Here the task is to find the share of S replaced by Se that brings the lattice parameter a of HgS (Pnma) to 7.24 Å, with a tolerance of 0.01 Å. The runs are done with r2SCAN+D3(BJ) in VASP. My calculations are limited to the following settings: 0, 25, 50, 75 and 100 %.

The first run, at 25 %, gives 7.29 Å. So far the result is too high, but one point alone does not show the direction. At 75 % I obtain 7.41 Å. A straight line through the last two runs reaches the target at about 4 %. The nearest setting available is 0 %, which gives 7.24 Å. That is within the tolerance, so I stop here.